### Finding the biaxial strain in the (0001) plane that gives LiNbS3 (R3c) the density I want

The aim is to locate the biaxial strain in the (0001) plane for which the density of LiNbS3 (R3c) comes to 3.40 g/cm³ within 0.01 g/cm³, using r2SCAN in the unnamed plane-wave code. Only -4.5, -3, -1.5 and 0 % are available as settings for the runs.

A first calculation at -4.5 % comes out at 3.53 g/cm³. At this point the result is too high. We know that stretching a crystal usually lowers its density, so the search moves to -3 %, and that run gives 3.46 g/cm³. A linear estimate from the last two results points to roughly -1.7 %. Running at -1.5 %, the nearest setting to that, gives 3.40 g/cm³. That is within the tolerance of the target, so the search stops here.